# Search over biaxial strain in the (0001) plane for a given band gap of BN (P6_3/mmc)

For BN (P6_3/mmc), the band gap depends on the biaxial strain in the (0001) plane. Runs with optB88-vdW in SIESTA 5.4.2 find the biaxial strain in the (0001) plane that gives 3.171 eV, within 0.020 eV. Only the settings 0, +1.2, +2.4 and +3.6 % can be computed.

The search starts at 0 %. The result is 3.369 eV.

Run 1 was at an end of the available range. The value was too high. The search continues on the one remaining side. Setting +2.4 % gives 3.158 eV.

The result is close enough to the target. No further run is needed.

An interpolation between runs gives about +2.25 % for exactly 3.171 eV.